We determine, with PBEsol calculations in GPAW 26.7.0, the share of I replaced by Br that brings the maximum zone-centre vibration frequency of CsRbSnI6 (F-43m) to 197 cm⁻¹ within 1 cm⁻¹. Calculations are available only at 0, 33.3, 66.7, 83.3 and 100 %.

The first run, at 100 %, gives 209 cm⁻¹.

Settings on only one side remain after the first run, at an extreme setting, returned a value that is too high. Running 66.7 % next gives 201 cm⁻¹.

The change was in the right direction, though too small, so 0 % is tried next, with 160 cm⁻¹.

The runs at 0 % and 66.7 % lie on either side of the target. At 33.3 %, between them, the value is 198 cm⁻¹.

The result lies within the tolerance, so the search stops here.